## Finding the pressure that gives Bi2TeO6 (Cmce) the wanted lattice parameter c

So here's the problem: for Bi2TeO6 (Cmce), what pressure gives a lattice parameter c of 5.4130 Å, to within 0.0030 Å? We'll work it out with PET-OMat-S calculations in UPET. The set of possible runs is limited to 0, 3, 6 and 9 GPa.

Starting at 0 GPa, the result is 5.4542 Å. The value so far is too high. We know that pressure usually shortens the lattice parameters, so the next setting should lie on the side that corrects this. That points to 3 GPa, which gives 5.4314 Å. A linear estimate from the last two points puts the target near 5.4 GPa. So we go to 6 GPa, the closest available setting, and get 5.4121 Å. That is within the tolerance, so the search ends here, after three runs.